# Which of the sheets that contain bismuth has the required energy above the bulk

We seek, among 8 sheets that contain bismuth, a crystal whose energy above the bulk is 0.7 J/m² to within 0.1 J/m². Each candidate is calculated in turn using r2SCAN+D3(BJ) in VASP 6.6.1.

The table lists the mean nearest-neighbour distance of every candidate, taken from earlier calculations.

```
candidate,form,mean nearest-neighbour distance (Å)
BiSbI6,3 layers,3.04
Bi2S2O,2 layers,2.49
BiClO,2 layers,2.56
BiSb5Te7Se2,2 layers,2.96
BiI3,2 layers,3.09
Bi2Se3,3 layers,2.90
Bi3SbTe4S2,single layer,2.93
Sc2BiSbTe6,2 layers,2.93
```

Among sheets that contain bismuth, a larger mean nearest-neighbour distance mostly goes with a lower energy above the bulk, according to earlier results. The search uses this rule.

1. A first calculation, for BiSbI6, yields an energy above the bulk of 0.2 J/m².
2. This is too low, so a crystal with a smaller mean nearest-neighbour distance is tried next: Bi2S2O, whose mean nearest-neighbour distance is 2.49 Å. It gives 0.6 J/m².

This crystal is the one sought, and the search ends.